This search looked for a crystal among 9 films that contain germanium whose density of states near the Fermi level was 0.47 states/eV per atom to within 0.02 states/eV per atom. Each candidate was calculated separately with PBEsol in GPAW 26.7.0. The following values of mean nearest-neighbour distance, one per candidate, came from earlier calculations.

```
candidate       crystal structure   film  mean nearest-neighbour distance (Å)
Si6GeC(010)                    Cm  7.3 Å                                 2.11
Si2GeC(010)                    Cm  8.6 Å                                 2.01
Ni2SiGe(100)               Pmn2_1  5.1 Å                                 2.27
Pt2SiGe(010)               P2_1/m  5.5 Å                                 2.41
Pt2Ge3(001)                  Pnma  9.3 Å                                 2.46
MoGe(001)                   P2_13  9.9 Å                                 2.52
Hf3Co2Ge3(001)               Cmcm  6.6 Å                                 2.50
FeGe2(101)                 I4/mcm  5.6 Å                                 2.42
Si2Ge3C(11-20)               P3m1  7.4 Å                                 2.15
```

Candidates were picked using a trend seen in earlier results for films that contain germanium, where those with a larger mean nearest-neighbour distance mostly showed a higher density of states near the Fermi level.

1. Starting with Si6GeC(010), the result was 0.24 states/eV per atom.
2. The result was below the target, so the next candidate had a larger mean nearest-neighbour distance. This was Ni2SiGe(100) (2.27 Å), which gave 0.44 states/eV per atom.
3. The value was too low. The search moved to a larger mean nearest-neighbour distance with Pt2SiGe(010) (2.41 Å), which gave 0.46 states/eV per atom.

This crystal was within the tolerance of the target, and the search ended after three runs.